At which biaxial strain in the (0001) plane does HgCdSe2 (R3m) attain a density of 6.752 g/cm³, to within 0.010 g/cm³? This was determined from r2SCAN calculations performed with VASP. Calculations are available only at the following settings: -3, -2, -1 and 0 %.

An initial calculation at 0 % yields 6.674 g/cm³. It is known that stretching a crystal usually lowers its density. As the value so far was too low, the search moved to -1 %, where the result was 6.747 g/cm³. This lies within the tolerance of the target value, and the search therefore stops here.